For VCu3Se4 (P-43m), the formation energy depends on the share of Se replaced by S. Using AM05 in VASP, we search for the share of Se replaced by S that gives -0.58 eV/atom, within 0.01 eV/atom. Consider only 0, 25, 50, 75 and 100 %, since runs at any other setting are not possible here.

The run at 75 % returns -0.55 eV/atom. The result exceeds the target. With only one run the direction is unknown, so we calculate at 100 % as well and obtain -0.58 eV/atom. The value is accepted. In total, two runs were made.